To find out at which biaxial strain in the (001) plane the band gap of Si2GeN4 (Pm) equals 3.0 eV within 0.1 eV, a series of PBE runs was made in VASP. The available runs cover 0, +1, +2 and +3 %, and nothing in between or beyond.

We start at 0 %, which gives 3.5 eV. An extreme setting was tried first. The value there is too high. Only one direction is left open. Setting +1 % is run next. It yields 3.3 eV. Still short of the target, though moving the right way. Going on to +2 % gives 3.2 eV. That moved toward the target but fell short, so we continue to +3 % and get 3.0 eV. This lands within the tolerance around the target of 3.0 eV, so no further runs are needed.